# Tuning the maximum zone-centre phonon frequency without LO shift of MgZnO2 (P4mm) by strain along [001] under uniaxial stress

Runs with PBEsol in VASP 6.6.1 search for the strain along [001] under uniaxial stress that brings the maximum zone-centre phonon frequency without LO shift of MgZnO2 (P4mm) to 593 cm⁻¹, within 2 cm⁻¹. The available settings are -1.5, -0.75, 0, +0.75 and +1.5 %, and nothing in between can be run.

Starting at +0.75 % yields 603 cm⁻¹.
Too high so far. With a single point the direction is unknown, so -0.75 % is tried next, giving 624 cm⁻¹.
Drawing a straight line through the last two results puts the target at about +1.46 %. The run at +1.5 %, the nearest setting, gives 593 cm⁻¹.
That is within the tolerance of the target, so the search ends.